Pressure required for a given density of Ba2FeMoO6 (Fm-3m)

Calculations with PBE in VASP 6.6.1 are used to find the pressure that gives Ba2FeMoO6 (Fm-3m) a density of 6.527 g/cm³, with a tolerance of 0.010 g/cm³. Runs are available at 0, 1.5, 3, 4.5 and 6 GPa and at no intermediate or further settings.

A first run at 0 GPa results in 6.455 g/cm³.
The result so far is too low. Since pressure raises the density, the next run used 1.5 GPa, which gave 6.525 g/cm³.
The result is within the tolerance, which ends the search. In total, two runs were needed.